Which of 9 cadmium-doped crystals that contain silicon has a substitution energy of 1.292 eV, within 0.200 eV? To answer this, we calculate the substitution energy of one candidate after another with r2SCAN in the unnamed plane-wave code. Earlier calculations provide the distance to the site's neighbours for every candidate. These values are collected below.

| candidate | crystal structure | defect | mean distance to neighbours (Å) |
|---|---|---|---|
| Sc2AlSi2 | P4/mbm | Cd-doped, cell of 30 atoms | 2.6871 |
| MgGa2SiN4 | I-42m | Cd-doped, cell of 40 atoms | 2.1758 |
| ZnCu2SiS4 | Pmn2_1 | Cd-doped, cell of 32 atoms | 2.5213 |
| Al7Si | P4/mmm | Cd-doped, cell of 64 atoms | 2.8687 |
| Si3N4 | P31c | Cd-doped, cell of 28 atoms | 2.0897 |
| SiC | P6_3mc | Cd-doped, cell of 48 atoms | 2.1629 |
| MgZnSiGeO6 | R3 | Cd-doped, cell of 40 atoms | 2.2352 |
| AlCo2Si2 | P-3m1 | Cd-doped, cell of 45 atoms | 2.4624 |
| ZnAg2SiO4 | Pc | Cd-doped, cell of 32 atoms | 2.1594 |

Among cadmium-doped crystals that contain silicon, a larger distance to the site's neighbours has mostly gone together with a lower substitution energy in earlier results. We use this tendency to choose among the candidates. The first candidate is Cd-doped MgZnSiGeO6. Its substitution energy comes out as 4.180 eV. Too high a value calls for a larger distance to the site's neighbours. The next candidate is Cd-doped ZnCu2SiS4, at 2.5213 Å, and it yields 0.371 eV. Assuming a straight-line relation between the last two results, we arrive at a distance to the site's neighbours of about 2.4521 Å. Taking Cd-doped AlCo2Si2, at 2.4624 Å the nearest remaining, we find 2.586 eV. The closest result of the search was 0.371 eV, obtained for Cd-doped ZnCu2SiS4. It does not complete the exercise, however. The rule applied throughout, combined with the results so far, confines the wanted distance to the site's neighbours to the interval from 2.4624 Å to 2.5213 Å, and no untried candidate has a value there. After three runs, the search is ended without a crystal being found.